The net spin moment per atom of Ni2B (I4/mcm) depends on the share of Ni replaced by Fe. The aim is a value of 0.50 μB, within 0.03 μB. The runs use LDA in VASP. The crystal structures had been relaxed with PBE before these calculations. Calculations are available only at 37.5, 62.5, 87.5 and 100 %.

The first run is at 62.5 %. It gives 0.77 μB. The value so far is above the target. The direction of change is not yet known. A second run at 87.5 % gives 0.97 μB. By a straight line through the last two results, the target lies at about 29 %. Of the available settings, 37.5 % is nearest. It yields 0.48 μB. This value is close enough to the target. The search is complete.